Adjustment of biaxial strain in the (0001) plane to set the density of BiSbTeSe2 (R3m)

The biaxial strain in the (0001) plane at which BiSbTeSe2 (R3m) has a density of 7.058 g/cm³ (tolerance 0.020 g/cm³) is determined from a series of PBE+D3(BJ) calculations with VASP. Calculations are available only at -1.2, 0, +1.2 and +2.4 %.

The search begins at -1.2 % with a result of 7.164 g/cm³. The result is too high. The next setting, 0 %, was taken on the side indicated by the fact that stretching a crystal usually lowers its density. It gave 7.086 g/cm³.

The last step went in the right direction but not far enough. The next run, at +1.2 %, gives 7.011 g/cm³. The target 7.058 g/cm³ lies between the results for 0 % and +1.2 %, which are adjacent settings. Neither is within the tolerance. Of the two, 0 % is closer (7.086 g/cm³). A straight line between them gives about +0.4 % for the target.